One candidate at a time, r2SCAN calculations in VASP give the effective hole mass of 12 crystals of four elements, until one reaches 0.77 mₑ within 0.06 mₑ. The crystal structures were relaxed beforehand with PBE.

From earlier calculations, the candidates have the following minimum direct gaps.

```
candidate          minimum direct gap (eV)
HfTiPb2O6 (Fm-3m)                    2.953
Y2GaInO6 (P-6m2)                     2.979
Sn2Pb3SeS4 (Cm)                      0.300
LuTa2BiSe8 (Cm)                      0.949
ZrHfGe2O8 (C2/m)                     1.927
La2HfPbO6 (R-3)                      3.070
Li2TaNbO6 (C2)                       4.286
Rb3K3Ag2O2 (Pmmm)                    0.362
LaTa2AlSe8 (C2)                      0.724
KLaZr2O6 (Amm2)                      4.120
Hf2GeSnO8 (Cmm2)                     2.854
Al6BAs6P (Imm2)                      1.223
```

Earlier results for crystals of four elements show that those with a larger minimum direct gap mostly have a larger effective hole mass, which guides the choice.

The first candidate is Al6BAs6P, with an effective hole mass of 0.30 mₑ. Too low, so we move to a larger minimum direct gap: Hf2GeSnO8, with 2.854 eV, gives 1.83 mₑ. A straight line through the last two points meets the target at a minimum direct gap of about 1.724 eV, so ZrHfGe2O8 (1.927 eV) is next. It gives 1.72 mₑ. Search outcome: none found. The rule guiding the search, together with the values obtained so far, points to a minimum direct gap from 1.223 eV to 1.927 eV. None of the remaining candidates lies in this interval. The nearest value, 0.30 mₑ, was obtained for Al6BAs6P.